## Finding the number of layers that gives Ge2SeS (Pmc2_1) the right minimum direct gap

This search looks for the number of layers that brings the minimum direct gap of Ge2SeS (Pmc2_1) to 2.40 eV, to within 0.02 eV, using PBE0@PBE in GPAW. These calculations started from structures already relaxed with rev-vdW-DF2. Because runs can only be performed at 1, 2, 3 and 4 layers, the question comes down to choosing among these settings.

A first calculation at 3 layers yields 2.07 eV.

This result is below the target, and one run alone cannot show which way the setting should move, so the next run is made at 1 layer, giving 2.41 eV.

This result is close enough to the target of 2.40 eV, and the search stops.